Problem: find a crystal among 10 crystals of four elements with an elastic constant C13 of 76.1 GPa, within 3.0 GPa. Method: calculate the elastic constant C13 with CHGNet 0.3.0 in the chgnet package, candidate by candidate. The volume per atom of the candidates, from earlier calculations, is as follows.

| candidate | volume per atom (Å³) |
|---|---|
| Sc2TiBiO6 (R3) | 12.7 |
| MgMoPb2O6 (I4/m) | 13.1 |
| MgCd2HgO4 (R3m) | 16.3 |
| La2AlCoO6 (P4/mmm) | 11.3 |
| MgCd3Sn4O8 (P3m1) | 17.1 |
| InAg2SbO5 (P4mm) | 15.1 |
| InFe2BiO6 (R3) | 12.3 |
| CsGaTc2O6 (P4/mmm) | 13.6 |
| CsScMo2O8 (P-3m1) | 21.2 |
| Sr3HfVO7 (I4mm) | 14.1 |

For crystals of four elements, earlier results show that volume per atom and elastic constant C13 mostly move in opposite directions: a larger volume per atom usually means a lower elastic constant C13. The choice follows from this.

First, Sc2TiBiO6 is calculated. The result is 97.9 GPa. To bring the value down, we pick a crystal whose volume per atom is larger: Sr3HfVO7, at 14.1 Å³. The result is 77.5 GPa. Its value matches the target of 76.1 GPa within the tolerance, and the search stops after two runs.